Tuning the mean nearest-neighbour distance of WTeSe (single layer) by biaxial strain in its plane

Here we look for the biaxial strain in its plane at which the mean nearest-neighbour distance of WTeSe (single layer) equals 2.5775 Å, within 0.0010 Å, based on PBEsol calculations in the unnamed code. Runs are available only at the following settings: -2.4, -1.2, 0, +1.2 and +2.4 %.

The first calculation is done at 0 % and comes out at 2.5838 Å.

At this point the value is too high. We know that stretching a crystal usually moves its atoms apart. Following that, the next choice is -2.4 %, and the result is 2.5717 Å.

Drawing a straight line through the last two results puts the target near -1.2 %. The closest setting on offer is -1.2 %, and it gives 2.5776 Å.

That is within the tolerance of the target, so the search ends after three runs in total.